Adjusting strain along [100] under uniaxial stress in Si5C3 (Pm) until the mean nearest-neighbour distance matches the target

Goal: a mean nearest-neighbour distance of 1.830 Å for Si5C3 (Pm), within 0.001 Å, by tuning the strain along [100] under uniaxial stress. Calculations: PET-MAD-S 1.6 in UPET. I can only run the calculations at -1, 0, +1 and +2 %.

Run 1 at 0 %: 1.833 Å. So far the result is too high. I know that stretching a crystal usually moves its atoms apart, so the next setting to try was −1 %. It gave 1.830 Å. This is within tolerance, so the search ends after two runs.